For V (bcc), the share of V replaced by W is varied until the linear thermal expansion coefficient at 300 K comes to 5.26 ×10⁻⁶/K within 0.02 ×10⁻⁶/K. Runs use UPET 0.3.1 with PET-OMAD-S. Runs are possible only at 25, 50, 75 and 100 %.

Run 1 at 25 %: 7.69 ×10⁻⁶/K. Result of the first run, at the edge of the range: too high. The search therefore moves to the only side left and runs 50 %, obtaining 6.26 ×10⁻⁶/K. Drawing a straight line through the last two runs puts the target at about 67 %. The run at 75 %, nearest to it, gives 5.27 ×10⁻⁶/K. The target is met at 75 %, with 5.27 ×10⁻⁶/K.